Question: at which pressure does the mean nearest-neighbour distance of Li3P (P6_3/mmc) reach 2.31 Å, within 0.01 Å? I answer it with MACE-MPA-0 calculations in MACE 0.3.16. Runs are possible at 0, 3, 6, 9 and 12 GPa only, so I have to work with those points.

The first setting I try is 0 GPa. Result: 2.49 Å. The value so far is too high. Since pressure usually brings the atoms closer together, I moved to 3 GPa, which gives 2.42 Å. Taking the last two points as a straight line puts the target at roughly 7.7 GPa, so I go to 9 GPa, the nearest setting. It gives 2.34 Å. Drawing a straight line through the last two results, I expect the target near 11.2 GPa. I run the closest setting, 12 GPa, and get 2.31 Å. The result matches the target of 2.31 Å closely enough, so I end the search.